### Tuning the volume per atom of PbSb2O6 (R-3m) by pressure

Calculations with PET-OMat-S, run in UPET, were set up to find the pressure at which the volume per atom of PbSb2O6 (R-3m) reached 13.175 Å³, give or take 0.020 Å³. Only a fixed set of settings was available for the simulations: 0, 1.5, 3 and 4.5 GPa.

The first run, at 0 GPa, gave 13.491 Å³. With the current value too high, the search drew on a basic fact: pressure lowers the volume per atom. Following it, the next run was made at 3 GPa and gave 13.167 Å³. That was close enough to 13.175 Å³, and the search ended after two runs.